Finding a crystal with a set band gap among crystals of space group Cm

Using RPBE in Quantum ESPRESSO, we calculate the band gap of 12 crystals of space group Cm one by one until a value of 1.2 eV, within 0.1 eV, turns up. These calculations start from structures that had already been relaxed with PBEsol. For each candidate, the mean atomic mass is known in advance:

```json
[
  {"candidate": "Zn2SeS", "mean atomic mass (u)": 60},
  {"candidate": "ZnSiO3", "mean atomic mass (u)": 28},
  {"candidate": "LaScTaNbO8", "mean atomic mass (u)": 49},
  {"candidate": "LaScNb2O8", "mean atomic mass (u)": 41},
  {"candidate": "Hg2SeS", "mean atomic mass (u)": 128},
  {"candidate": "NiPdPt6Si8", "mean atomic mass (u)": 98},
  {"candidate": "IrRu4", "mean atomic mass (u)": 119},
  {"candidate": "GaInN2", "mean atomic mass (u)": 53},
  {"candidate": "ZnPbS2", "mean atomic mass (u)": 84},
  {"candidate": "Sc2GaIn3N6", "mean atomic mass (u)": 49},
  {"candidate": "LaScTa2O8", "mean atomic mass (u)": 56},
  {"candidate": "ScAlInN3", "mean atomic mass (u)": 38}
]
```

The choice is guided by earlier results for crystals of space group Cm, where a higher mean atomic mass mostly went along with a smaller band gap.

We start with Zn2SeS. Its band gap comes out as 1.9 eV.

The value is above the target. A higher mean atomic mass is therefore sought, and NiPdPt6Si8 (98 u) is calculated next, giving 0.0 eV.

A linear estimate based on the last two results gives a mean atomic mass of about 74 u. The closest remaining candidate, ZnPbS2 with 84 u, gives 1.2 eV.

That matches the target within the tolerance. This crystal is the one we were looking for.